Target: a density of states near the Fermi level of 0.091 states/eV per atom, within 0.020 states/eV per atom, from a pool of 12 crystals that contain tin. Each run covers one candidate, using MS2 in VASP.

The table below lists the volume per atom for each candidate, as known from earlier calculations.

```
candidate  structure  volume per atom (Å³)
GeSn2Pb3        Imm2                 35.63
InPd6Sn        Fm-3m                 15.67
Ge5Sn3            Pm                 27.36
NiCu2Sn      Heusler                 13.14
V3Sn           Pm-3n                 14.94
InAu6Sn        Fm-3m                 17.98
InCu6Sn        Fm-3m                 13.49
Si4Ge4SnC        R3m                 20.37
Sc3SnC         Pm-3m                 18.57
ThRu2Sn2      I4/mmm                 21.08
CoCuSn2        P-3m1                 17.10
SiSn           P-3m1                 26.84
```

The choice is guided by earlier results for crystals that contain tin: where the volume per atom is larger, the density of states near the Fermi level is mostly lower. For NiCu2Sn, the first candidate, the result is 0.405 states/eV per atom. With the result too high, we turn to Si4Ge4SnC, which has a larger volume per atom (20.37 Å³). Result: 0.092 states/eV per atom. With this result, the crystal that was looked for is found after two runs.